The ionisation energy of 9 films with (100) faces is computed candidate by candidate at the TPSS level in VASP 6.6.1 until a value of 5.37 eV within 0.03 eV is obtained. The crystal structures were not relaxed in these calculations but taken from a prior relaxation with PBE. Earlier calculations provide the band gap of every candidate, and these values are collected below.

```json
[
  {"candidate": "TiBrCl(100)", "crystal structure": "P4/nmm", "film": "11.5 Å", "band gap (eV)": 1.02},
  {"candidate": "In5As2P3(100)", "crystal structure": "I-4m2", "film": "6.4 Å", "band gap (eV)": 0.58},
  {"candidate": "SiGe2(100)", "crystal structure": "Pmn2_1", "film": "4.0 Å, H-capped", "band gap (eV)": 2.21},
  {"candidate": "SiSn(100)", "crystal structure": "Pmma", "film": "10.5 Å, H-capped", "band gap (eV)": 0.94},
  {"candidate": "Cd5TeSe4(100)", "crystal structure": "I-4m2", "film": "6.7 Å", "band gap (eV)": 1.40},
  {"candidate": "Li3PSe4(100)", "crystal structure": "I-42m", "film": "14.9 Å", "band gap (eV)": 1.47},
  {"candidate": "Al2Ga3SbN6(100)", "crystal structure": "–", "film": "10 Å, Sb at the surface", "band gap (eV)": 2.29},
  {"candidate": "TaSi2BiO8(100)", "crystal structure": "I-4m2", "film": "10.3 Å", "band gap (eV)": 2.44},
  {"candidate": "SrSnN2(100)", "crystal structure": "P4/nmm", "film": "4.0 Å", "band gap (eV)": 0.52}
]
```

In previous results for films with (100) faces, the band gap and the ionisation energy tend to rise together, so a larger band gap is taken to indicate a higher ionisation energy when candidates are selected.

1. For SiGe2(100), chosen as the starting candidate, the ionisation energy is found to be 5.06 eV.
2. As the result is too low, TaSi2BiO8(100) is calculated next, its band gap of 2.44 eV being larger. It yields 6.62 eV.
3. Linear estimation based on the last two results indicates a band gap of roughly 2.26 eV. The candidate nearest to this, Al2Ga3SbN6(100) at 2.29 eV, results in 5.14 eV.

The wanted crystal could not be located among the candidates examined. It is inferred from the results and the governing rule that its band gap lies between 2.29 eV and 2.44 eV, a range in which no untried candidate is found. Across the three runs performed, the closest value, 5.14 eV, was computed for Al2Ga3SbN6(100).